Which of 12 crystals with the antifluorite structure reaches a minimum optical phonon frequency of 108.34 cm⁻¹, within 8.00 cm⁻¹? We answer this with PBEsol in VASP, calculating one candidate at a time. Earlier calculations give the bulk modulus of each candidate, listed below.

```
candidate  bulk modulus (GPa)
Cd2Pt                    98.3
In2Pd                    91.4
Rh2P                    255.5
Rb2Te                    12.8
Rb2O                     27.2
Na2O                     48.6
Be2Ge                    97.5
K2Pt                     16.9
Al2Ru                   135.1
Al2Ni                   120.2
Hg2Ge                    54.7
Mg2Ni                    57.4
```

For crystals with the antifluorite structure, earlier results link a higher bulk modulus to a higher minimum optical phonon frequency in most cases, and the choice of the next candidate follows this trend.

The first candidate is Cd2Pt, with a minimum optical phonon frequency of 125.99 cm⁻¹. Too high, so we choose In2Pd, whose bulk modulus is lower at 91.4 GPa. Its result is 131.22 cm⁻¹. With In2Pd, the value moves away from the target, which shows that the bulk modulus is not the only factor at work. To bring the value down, the next candidate is Mg2Ni, with a lower bulk modulus of 57.4 GPa. It gives 214.20 cm⁻¹. The rule of thumb fails for Mg2Ni, whose result moves away from the target. Other factors besides the bulk modulus matter. Since the value is too high, we move to a lower bulk modulus and calculate Rb2Te (12.8 GPa), which yields 71.88 cm⁻¹. A linear estimate from the last two results places the target near a bulk modulus of 24.2 GPa. The closest remaining candidate is Rb2O, at 27.2 GPa, which yields 106.73 cm⁻¹. This is the crystal the search looks for, so the search stops.